The question was at which pressure the band gap of InP (zinc blende) would reach 1.800 eV, within 0.030 eV. Calculations with G0W0@PBE in VASP were used to answer it. Before these calculations, the structures had been relaxed with a different method, PBEsol. Only the settings 0, 2, 4 and 8 GPa were open to calculation.

The search began at 0 GPa, where the value came out at 1.196 eV. A value that was too low came from the first run, which had used the outermost setting. This left settings on a single side, and the run with 2 GPa that came next gave 1.381 eV. A straight line through the last two runs reached the target at about 6.5 GPa. The nearest available setting was 8 GPa, which gave 1.810 eV. The result was therefore close enough to the target of 1.800 eV, and no further runs were made.

The complete record of runs, in the order in which they were made, is given in the following table.

| pressure (GPa) | band gap (eV) |
|---|---|
| 0 | 1.196 |
| 2 | 1.381 |
| 8 | 1.810 |